This section searches 12 crystals that contain phosphorus for an effective hole mass of 1.189 mₑ, with a tolerance of 0.010 mₑ. We compute the effective hole mass of one candidate after another with r2SCAN in the unnamed code. All structures enter these calculations after a prior relaxation with PBEsol. For each candidate, the minimum direct gap is already known from previous calculations. The table collects these values.

| candidate | minimum direct gap (eV) |
|---|---|
| Al2In4Sb3P3 (Cm) | 0.5 |
| Al2In4As3P3 (Cm) | 1.3 |
| AlGa4P5 (R3m) | 2.2 |
| Al2Ga4AsP5 (Pmm2) | 1.9 |
| LiAsP3HO10 (C2) | 5.0 |
| Al4Ga4As5P3 (Pm) | 1.5 |
| AlGa4InAs2P4 (Cm) | 1.8 |
| In5As3P2 (R3m) | 0.4 |
| In6AsP5 (P3m1) | 0.8 |
| GaIn4P5 (R3m) | 0.9 |
| GaIn6P7 (R3m) | 0.9 |
| Cu4PbP10 (R3m) | 1.1 |

Within crystals that contain phosphorus, a crystal with a larger minimum direct gap mostly also has a larger effective hole mass, according to earlier results. The choice of the next candidate rests on this. We take Al2Ga4AsP5 first and obtain an effective hole mass of 0.260 mₑ. Too low a value calls for a larger minimum direct gap. With 5.0 eV, LiAsP3HO10 fits, and its calculation yields 1.193 mₑ. The crystal therefore satisfies the condition, and the search stops here.